**Search among crystals that contain magnesium for a target mean nearest-neighbour distance**

The task is to pick out, from 9 crystals that contain magnesium, a crystal whose mean nearest-neighbour distance is 2.6336 Å within 0.0300 Å. Candidates are run one after another with SevenNet-l3i5 in SevenNet 0.13.0. The mean atomic mass of each candidate is already known:

\begin{tabular}{lrr}
\hline
candidate & structure & mean atomic mass (u) \\
\hline
BaSr2MgGe2O8 & P-3m1 & 44 \\
MgH2 & rutile & 9 \\
MgCdTe2 & P-4m2 & 98 \\
MgSnO3 & R32 & 38 \\
MgScGaO4 & R3m & 29 \\
Mg5ZnO6 & P2/m & 24 \\
Mg2ZnO3 & C2/m & 27 \\
MgCuAs & P4/nmm & 54 \\
MgHg3Se2S2 & R3m & 106 \\
\hline
\end{tabular}

Guide for the search: among crystals that contain magnesium, the mean atomic mass and the mean nearest-neighbour distance have mostly risen together in earlier results, a higher mean atomic mass going with a larger mean nearest-neighbour distance.

First candidate: MgSnO3, mean nearest-neighbour distance 2.0667 Å.

Result below target. Next candidate MgCdTe2, whose mean atomic mass of 98 u is higher. It gives 2.8321 Å.

The value is too high, so the next pick has a lower mean atomic mass. MgCuAs, with 54 u, gives 2.6054 Å.

Match found: this is the crystal that was looked for. Search closed.